Calculations with PET-OMat-S in UPET are used to find, among 11 crystals of space group Pm, one whose longitudinal speed of sound is 7.77 km/s within 0.10 km/s. Candidates are taken one at a time.

For each candidate, the mean nearest-neighbour distance is already known from previous calculations and is tabulated below.

```
candidate      mean nearest-neighbour distance (Å)
Si5GeP2N6                                    1.823
Mn5Ni4Pt3                                    2.590
ZrNi2IrSi4                                   2.379
ZrV3Si4                                      2.473
Hf3IrSi4                                     2.541
ZrNb2PdSi4                                   2.510
Si7Ge                                        2.369
TaNiIr2Si4                                   2.371
Fe9CoPdPt                                    2.495
Sc2AlGa4InAs8                                2.519
PdPt3Si4                                     2.434
```

The choice is guided by earlier results for crystals of space group Pm: within that group, those with a larger mean nearest-neighbour distance mostly show a lower longitudinal speed of sound.

First, PdPt3Si4 is calculated, giving a longitudinal speed of sound of 4.50 km/s. Since the result falls short of the target, Si5GeP2N6 is chosen next for its smaller mean nearest-neighbour distance of 1.823 Å. Its value is 8.70 km/s. Too high, so the search moves to a larger mean nearest-neighbour distance. Si7Ge, at 2.369 Å, yields 7.75 km/s. The crystal sought has therefore been found, after three runs.